At which pressure does the mean nearest-neighbour distance of CaSe (rock salt) come to 2.855 Å, within 0.005 Å? Calculations with PBE+D3(BJ) in Quantum ESPRESSO answer this. At present, the runs are limited to 0, 2, 4 and 6 GPa.

Starting at 0 GPa gives a value of 2.934 Å.

It is known that pressure usually brings the atoms closer together. With the current value too high, the next setting is 4 GPa, and it gives 2.870 Å.

The change went the right way and fell short, so the search continues to 6 GPa, where the result is 2.844 Å.

The search ends without a match. Results for the neighbouring settings 4 GPa and 6 GPa enclose the target of 2.855 Å, yet both fall outside the tolerance. Of the two, 6 GPa comes closest, at 2.844 Å. Linear interpolation places the target at about 5.2 GPa.

All runs from the description above are collected here in the order of execution.

```
pressure (GPa)  mean nearest-neighbour distance (Å)
0                                             2.934
4                                             2.870
6                                             2.844
```